The target is an in-plane stress of 2.65 GPa for KNbO3 (R3m), with a tolerance of 0.50 GPa. The setting varied is the biaxial strain in the (11-20) plane. Each run uses r2SCAN+D3(BJ) in the unnamed plane-wave code. The set of possible settings was limited to -2, -1, +1 and +2 %.

We begin at -2 %. The result is -6.04 GPa. The value obtained so far is too low. Since more stretching needs more tensile stress, the search moves to +1 %. This run gives 2.47 GPa. This is close enough to the target value of 2.65 GPa. The search therefore ends.